Search over pressure for K4CdAs2 (R-3m): the band gap should come to 1.31 eV within 0.02 eV. Calculations: LAK, VASP. Only the settings 0, 2, 4 and 6 GPa are open for runs.

The first run, at 6 GPa, gives 1.44 eV.
With the first run at one end of the range and its value too high, there is only one direction left to search. 2 GPa comes next and yields 1.18 eV.
From a linear estimate, the target lies at about 4.0 GPa. Running the nearest setting, 4 GPa: 1.32 eV.
That is near enough to 1.31 eV, so the search ends after three runs.